We want to find the strain along [010] under uniaxial stress at which the density of ZrHfTi2N4 (Cm) reaches 8.36 g/cm³, within 0.01 g/cm³. To answer this, we run calculations with PBEsol in VASP. We can only run the calculations at -1.5, 0, +1.5 and +3 %.

The search starts at 0 %, where the result is 8.30 g/cm³.

So far the result is too low. We know that stretching a crystal usually lowers its density. This points to -1.5 %, which yields 8.36 g/cm³.

Since the value is within the tolerance, the search ends.